Control of Fermi velocity in TiW (Cmmm) by biaxial strain in the (001) plane

In this example, runs with PBE in CP2K are made at different settings of biaxial strain in the (001) plane until the Fermi velocity of TiW (Cmmm) lies within 0.005 ×10⁵ m/s of 3.922 ×10⁵ m/s. Calculations are available only at the following settings: -3, -2, -1 and 0 %.

Starting at -2 %, the calculation gives 3.964 ×10⁵ m/s. The target is lower than this. A second run, at -3 %, is needed to see in which direction to proceed, and it gives 3.919 ×10⁵ m/s. The target is reached within the tolerance after two runs, and the search ends here. If the runs are interpolated, the setting that gives exactly 3.922 ×10⁵ m/s is about -2.93 %.